This search looks for the pressure that brings the band gap of Si2GeSn3N8 (Cm) to 2.222 eV. A deviation of up to 0.010 eV is accepted. All runs use evGW0@PBEsol in VASP 6.6.1. The crystal structures were relaxed beforehand with r2SCAN. Only the settings 0, 2.5, 5 and 10 GPa were available for the runs.

The starting point is 5 GPa. It gives 2.289 eV. The value exceeds the target. A second run at 2.5 GPa is needed to find the direction. It yields 2.218 eV.

The result is within the tolerance. No further runs are needed. The exact target of 2.222 eV would lie at roughly 2.64 GPa, by interpolation between the runs.